Goal: the strain along [010] under uniaxial stress that brings the transverse strain of Al3CoIr2 (C2/m) to 0.4 %, within 0.1 %. Each run is a calculation with PBEsol in VASP 6.6.1. Runs are possible only at the following settings: -2.4, -1.2, +1.2 and +2.4 %.

The first run, at +1.2 %, gives -0.3 %. The value so far is too low. Since a crystal that is stretched in one direction usually shrinks across it, the next run moves to -2.4 %, which gives 0.9 %. Linearly, the last two runs point to about -0.9 %. The run at -1.2 %, as close as the settings allow, gives 0.4 %. The target of 0.4 % is now met within the tolerance, so the search ends after three runs.